Search for a target minimum optical phonon frequency among crystals of space group Cm

To identify which of 10 crystals of space group Cm has a minimum optical phonon frequency of 75.3 cm⁻¹ within 2.0 cm⁻¹, we compute the minimum optical phonon frequency of individual candidates sequentially with SevenNet-0+D3(BJ) in SevenNet.

The following table gives the bulk modulus of the candidates, taken from previous calculations.

| candidate | bulk modulus (GPa) |
|---|---|
| Hf4SN4O | 23.3 |
| GaIn4Sb3As2 | 45.2 |
| MgZrTa2O8 | 97.0 |
| ZnBe5O6 | 196.5 |
| Sn3Se4S2 | 36.5 |
| YSc4GaN6 | 210.4 |
| ScGa2InO6 | 117.7 |
| AlGaInP3 | 80.9 |
| ZnSn7O8 | 24.0 |
| In3Se2S | 34.6 |

Among crystals of space group Cm, previous calculations indicate that a higher bulk modulus generally accompanies a higher minimum optical phonon frequency, and the selection is made accordingly. The search starts with In3Se2S, which gives 28.6 cm⁻¹. With the result too low, MgZrTa2O8 is selected for its higher bulk modulus (97.0 GPa). Its calculated value is 76.5 cm⁻¹. Accordingly, this is the crystal in question, and the search ends here.